Matching the density of ZrSi2GeO8 (P2/m) to a goal through the biaxial strain in the (100) plane

We want to find the biaxial strain in the (100) plane at which ZrSi2GeO8 (P2/m) has a density of 4.873 g/cm³, give or take 0.010 g/cm³. To find it, we run PBE calculations in VASP 6.6.1. The available settings are limited to -2, -1, 0, +1 and +2 %.

Our first try is at 0 %, which gives 4.976 g/cm³. Our current value is too high, and stretching a crystal usually lowers its density. The search therefore moves to +2 %, which gives 4.880 g/cm³. This lies within the tolerance around the target of 4.873 g/cm³, and the search stops after two runs.